## Tuning the mean nearest-neighbour distance of ZnGeO3 (R-3): a search over pressure

This entry records a search for the pressure that brings the mean nearest-neighbour distance of ZnGeO3 (R-3) to 1.8641 Å, with a tolerance of 0.0007 Å. Each run uses rigid-ion Morse in LAMMPS. The settings open to calculation are limited to 0, 1.5, 3 and 4.5 GPa.

The initial calculation, at 0 GPa, returns 1.8732 Å. At this stage the result is too high. It is known that pressure usually brings the atoms closer together, so the search moved to 3 GPa, which gave 1.8661 Å. The last two runs, joined by a straight line, reach the target at approximately 3.8 GPa. The next run is therefore at 4.5 GPa, which gives 1.8628 Å. No available setting reaches 1.8641 Å within the tolerance. The adjacent settings 3 GPa and 4.5 GPa give results on either side of it. Setting 4.5 GPa is the closer, with 1.8628 Å, and a linear estimate between the two gives about 3.9 GPa.